**Finding the biaxial strain in the (001) plane that gives SrNi2As2 (I4/mmm) a chosen in-plane stress**

Using PBE in VASP, we look for the biaxial strain in the (001) plane that brings the in-plane stress of SrNi2As2 (I4/mmm) to -1.3 GPa, within 0.2 GPa. The runs can only be made at the following settings: -2.4, -1.2, +1.2 and +2.4 %.

As a starting point, we take -2.4 %. The result is -2.3 GPa.

We know that more stretching needs more tensile stress. With the current value too low, this points to -1.2 % as the next setting, which gives -1.3 GPa.

This meets the tolerance, and the search finishes.